**Searching crystals with the fcc structure for a wanted elastic constant C12**

Our question: which of 10 crystals with the fcc structure has an elastic constant C12 of 317 GPa, within 8 GPa? We calculate the elastic constant C12 for one candidate at a time, with MACE-MPA-0 in MACE 0.3.16.

Before we start, here is the volume per atom of each candidate, taken from earlier calculations.

```
candidate  volume per atom (Å³)
Ir                        14.34
In                        27.21
Tc                        14.69
Hf                        22.24
Cd                        22.63
Ag                        18.02
Mg                        22.91
Pm                        34.57
Pt                        15.72
Ga                        18.79
```

For crystals with the fcc structure, past results show a trend. When the volume per atom is larger, the elastic constant C12 is mostly lower. We let this guide the search.

We begin with Ga. Its calculated elastic constant C12 is 50 GPa. To bring the value up, the next candidate has a smaller volume per atom: Ir (14.34 Å³). The result is 318 GPa. We have found the crystal we were looking for. The search is over.